# Which of the crystals of space group Cm has the transverse speed of sound we are after

Which of the 8 crystals of space group Cm has a transverse speed of sound of 2.288 km/s, give or take 0.050 km/s? I checked one candidate at a time with PET-MAD-S 1.6 calculations in UPET.

For each candidate, the volume per atom is known from previous calculations:

| candidate | volume per atom (Å³) |
|---|---|
| In5Ag4Sn3 | 22.9 |
| ScAlIn2N4 | 13.9 |
| In3BAs2P2 | 22.8 |
| Al5SbAs3P | 23.6 |
| Ga5SbAs3P | 23.4 |
| In5SbAs3P | 29.0 |
| Al3GaB2P6 | 17.3 |
| Sn4Se3S5 | 24.9 |

Among crystals of space group Cm, a larger volume per atom has mostly gone with a lower transverse speed of sound in earlier results. That steered which candidate I picked next.

First up was ScAlIn2N4, with a result of 3.439 km/s.

With the result too high, Al3GaB2P6 came next because of its larger volume per atom (17.3 Å³). It gave 4.864 km/s.

Against the rule of thumb, Al3GaB2P6 took the result further from the target, which shows that the volume per atom isn't all that matters. With the result too high, In5SbAs3P came next because of its larger volume per atom (29.0 Å³). It gave 2.136 km/s.

With the result too low, Sn4Se3S5 came next because of its smaller volume per atom (24.9 Å³). It gave 2.311 km/s.

This one fits, and the search ended after four runs.